Among 8 point defects in crystals that contain zinc, one is sought whose maximum gap near the Fermi level is 0.98 eV within 0.02 eV. Calculations with PBE in SIESTA are run on one candidate after another. Here is the change in volume per atom of each candidate, from earlier calculations.

| candidate | crystal structure | defect | change in volume (%) |
|---|---|---|---|
| ZnCd3Se4 | P-43m | Au-doped, cell of 32 atoms | 0.855 |
| LiZnN | half-Heusler | Mg-doped, cell of 48 atoms | 2.635 |
| ZnIn2O4 | spinel | 12.5% Ge | -1.090 |
| ZnCd3Se2S2 | Pm | 8.33% In, +1.2% biaxial strain in the (001) plane | 0.839 |
| MgZn4Se2S3 | R3m | 16.7% Cl | 3.610 |
| ZnS | R3m | Se-doped, cell of 32 atoms | 1.163 |
| MnZn5Se6 | Pmm2 | Te-doped, cell of 24 atoms | 1.926 |
| ZnTe | I-4m2 | 25% Cl, +1.2% biaxial strain in the (001) plane | -0.997 |

Among point defects in crystals that contain zinc, a larger change in volume per atom has mostly gone with a smaller maximum gap near the Fermi level in earlier results. That guides the choice here.

1. First up is Au-doped ZnCd3Se4, with a maximum gap near the Fermi level of 0.39 eV.
2. Since the result is too low, we turn to ZnTe with 25% Cl, which has a smaller change in volume per atom (-0.997 %). It gives 0.98 eV.

This is the one. No further candidates are needed.